Looking for the share of W replaced by V that gives WS2 (R3m) a maximum gap near the Fermi level of 0.76 eV (within 0.02 eV). Using PBE+D3(BJ) in VASP. Settings are limited to 0, 8.33, 14.29 and 25 %. Other values cannot be run.

Started at 14.29 %. Result: 0.79 eV. Over the target. A second setting is needed, 8.33 %. Result is 0.84 eV. Wrong direction. Next: 25 %, on the other side. It gives 0.71 eV. 14.29 % and 25 % are neighbours, and the target of 0.76 eV falls between their results. Neither is close enough. The search ends without a match. Best is 14.29 %, at 0.79 eV. Linear interpolation gives about 18.3 % for the target.